At what biaxial strain in the (010) plane is the volume per atom of In2Au3Sn3 (Pm) equal to 24.825 Å³, within 0.010 Å³? We answer with PBE runs in VASP. The search is restricted to -3.6, -2.4, -1.2 and 0 %, since no other settings can be run.

Start at 0 %: the result is 24.989 Å³.

Because stretching a crystal usually gives it more volume, a result that is too high calls for −1.2 % next. It gives 24.917 Å³.

Drawing a straight line through the last two points puts the target near −2.7 %. We run the nearest setting, −2.4 %, and get 24.821 Å³.

This is within the tolerance, and the search stops here, after three runs.